# Bulk modulus across crystals that contain oxygen: search for a target value

Sought here is a crystal among 12 crystals that contain oxygen with a bulk modulus of 196.6 GPa, within 8.0 GPa. Values come from PBEsol in VASP, one candidate at a time. Each candidate's formation energy, known from earlier calculations, is shown in the table.

```
candidate,formation energy (eV/atom)
LiAu3O2 (R-3m),-0.4535
SrTiAl2O6 (P4/mmm),-2.7459
ZnAl4CdO8 (F-43m),-2.6225
Si2GeSnO8 (Cmm2),-2.2191
HfZn2GeO6 (R3),-2.1819
HgAs2O6 (P-31m),-1.1313
Mg2ZnCdO4 (R-3m),-1.9946
HfWO4 (P2_1),-2.6464
MgHgO2 (R-3m),-1.5955
Ca4SbPO (I4mm),-1.6997
SiCO4 (C222_1),-1.9184
SrPt2O6 (P-31m),-1.1240
```

Guiding the choice is a trend from earlier results for crystals that contain oxygen: those with a higher formation energy mostly have a lower bulk modulus.

First up: Ca4SbPO, with a bulk modulus of 55.5 GPa. Too low. Turning to a lower formation energy, the next candidate is SrTiAl2O6 (-2.7459 eV/atom), which gives 198.2 GPa. This crystal is the one sought, matching 196.6 GPa. The search ends after two runs.